Task: among 10 crystals of space group P4/nmm, find one with a shear modulus of 20.5 GPa (tolerance 3.0 GPa). Method: SevenNet-0, in SevenNet, one candidate per run.

Formation energy of the candidates, from earlier calculations:

| candidate | formation energy (eV/atom) |
|---|---|
| NiSiGe | -0.29 |
| Na2Ag2TeSe | -0.60 |
| ScInN2 | -0.83 |
| NbWC | -0.39 |
| BaSrHfTiO6 | -3.27 |
| BaSrHfSnO6 | -2.82 |
| TaNbN | -0.74 |
| LiLaSb2 | -0.92 |
| ZrNbN2 | -1.35 |
| InAuBi | -0.14 |

Among crystals of space group P4/nmm, a higher formation energy has mostly gone with a lower shear modulus in earlier results. The choice of candidate follows this trend.

1. First candidate: TaNbN, with a shear modulus of 46.6 GPa.
2. Above the target, so the choice moves to a higher formation energy. InAuBi (-0.14 eV/atom) gives 7.1 GPa.
3. Linear estimate from the last two results: formation energy about -0.34 eV/atom. Closest remaining candidate: NbWC, at -0.39 eV/atom. Result: 79.5 GPa.
4. The last two results, joined by a straight line, place the target near a formation energy of -0.19 eV/atom. NiSiGe, with -0.29 eV/atom, comes nearest and gives 20.7 GPa.

This meets the target of 20.5 GPa, so the search ends with this crystal.